This report covers a search for the thickness of a film with (100) faces that gives NbPSe (Immm) a surface energy of 1.045 J/m² within 0.020 J/m², based on PBEsol calculations in Quantum ESPRESSO 7.5. Calculations are restricted to the settings 3.4, 5.1, 6.9 and 8.6 Å.

Run 1 at 8.6 Å: 1.461 J/m². Setting 6.9 Å was chosen next. The first run, at the end of the available range, had given a value above the target, which leaves only settings on one side. The run with 6.9 Å gives 1.439 J/m².

The last step went the right way but not far enough. The next run, at 3.4 Å, gives 1.044 J/m². That meets the target of 1.045 J/m² within the set tolerance, so no further runs are needed.